**Which of the films with (010) faces has the wanted density of states near the Fermi level?**

Using PBE in GPAW, we calculate the density of states near the Fermi level of 12 films with (010) faces one at a time until one reaches 0.70 states/eV per atom, within 0.02 states/eV per atom.

The next table collects the mean nearest-neighbour distance for each candidate, as found in earlier calculations.

| candidate | crystal structure | film | mean nearest-neighbour distance (Å) |
|---|---|---|---|
| Ti2TaC3(010) | Immm | 6.6 Å | 2.14 |
| PdSe2(010) | Pa-3 | 12.5 Å | 2.48 |
| TiPtSiGe(010) | Pmc2_1 | 13.1 Å | 2.51 |
| Ni2SiGe(010) | Pmc2_1 | 17.2 Å | 2.31 |
| TiGa6W(010) | C2/m | 9.5 Å | 2.66 |
| TiSi(010) | Pnma | 7.3 Å | 2.46 |
| YIrC2(010) | Amm2 | 11.6 Å | 1.85 |
| TaMo(010) | Cmmm | 9.3 Å | 2.74 |
| Si6GeC(010) | Cm | 9.3 Å | 2.13 |
| ZrHfNiP(010) | P2_1/m | 5.4 Å | 2.46 |
| PtIrSiGe(010) | P2_1/m | 5.5 Å | 2.40 |
| Ru2AsP(010) | Pmc2_1 | 19.4 Å | 2.31 |

Earlier results on films with (010) faces point to a trend: where the mean nearest-neighbour distance is larger, the density of states near the Fermi level is mostly higher. This trend guides the choice.

1. We start with PtIrSiGe(010), whose density of states near the Fermi level comes out at 0.50 states/eV per atom.
2. The result falls short, so we pick TiPtSiGe(010), whose mean nearest-neighbour distance is larger at 2.51 Å. We obtain 0.69 states/eV per atom.

So this is the crystal we want. The search takes two runs in total.